**Finding the thickness of a film with (110) faces that gives AlPd (P2_13) a chosen mean nearest-neighbour distance**

I wanted to know at which thickness of a film with (110) faces the mean nearest-neighbour distance of AlPd (P2_13) reaches 2.5173 Å, within 0.0030 Å. I answered this with calculations using PBEsol in the unnamed plane-wave code. Calculations are possible at 3.4, 6.9, 10.3 and 13.7 Å only, and at no other setting.

A first calculation at 3.4 Å gives 2.4427 Å.

At the extreme setting used first, the result was too low. I therefore turned to the remaining side and ran 6.9 Å, which gives 2.5058 Å.

The last step went the right way but not far enough, so I ran 10.3 Å, further on. It gives 2.5166 Å.

I accepted this value, since it lies within the tolerance, and made no further runs.